Target volume per atom for ZrO2 (P4_2/nmc): search over biaxial strain in the (110) plane

The aim is to find the biaxial strain in the (110) plane at which the volume per atom of ZrO2 (P4_2/nmc) reaches 12.095 Å³, within 0.050 Å³. This is determined by calculations with PET-OMat-S in UPET 0.3.1. Runs can be performed at -3, -1.5, 0, +1.5 and +3 %, and at no other setting.

The search starts at 0 %, with a result of 11.556 Å³. It is known that stretching a crystal usually gives it more volume. As the value was too low, the search moved to +1.5 %, and the result was 11.831 Å³. From a straight line through the two latest runs, the target lies at about +2.9 %. The nearest setting available is +3 %. It gives 12.105 Å³. This lies within the tolerance of the target value, and the search ends here.